### The isotropic strain at which SnO2 (rutile) reaches a given energy above the undeformed crystal

Search for the isotropic strain that brings the energy above the undeformed crystal of SnO2 (rutile) to 36 meV/atom, within 3 meV/atom. The values are calculated with LDA in the unnamed plane-wave code. The calculations can be done at +0.6, +1.2, +1.8, +2.4 and +3 % and at no other setting.

The first run is at +0.6 %. It gives 2 meV/atom. Because the energy rises as the crystal is deformed further and the current value is too low, the next setting to try is +1.8 %. This yields 21 meV/atom. The value moved toward the target but did not reach it. A run further on, at +2.4 %, gives 37 meV/atom. The tolerance is met. The search stops here.